At what pressure does the minimum direct gap of ZnCdSeS (P3m1) equal 0.69 eV to within 0.01 eV? This is determined by PBEsol calculations in VASP. Runs can be performed at 0, 2, 4 and 6 GPa, and at no other setting.

Run 1: at 0 GPa, result 0.57 eV. With 4 GPa, the next run gives 0.65 eV. This setting was chosen because the first run, made at the outermost available setting, gave a value below the target, which leaves settings on one side only.

The linear estimate based on the last two runs is 6.0 GPa. At 6 GPa, the nearest setting available, the result is 0.69 eV. The deviation from 0.69 eV is within the tolerance. The search is complete after three runs.